For ScHf2Nb (Pmm2), the aim is to find the biaxial strain in the (001) plane at which the mean nearest-neighbour distance comes to 3.026 Å, within 0.004 Å, using PBE calculations in VASP 6.6.1. Only the settings -1.5, -0.75, 0, +0.75 and +1.5 % were available for the runs.

First, 0 % is tried, giving 3.050 Å. It is known that stretching a crystal usually moves its atoms apart. With the present value too high, the next run therefore uses -1.5 %, which yields 3.006 Å. From a straight line through the last two points, about -0.82 % should reach the target. Running at the nearest setting, -0.75 %, gives 3.028 Å. Here the tolerance is met, and the search stops after three runs in total.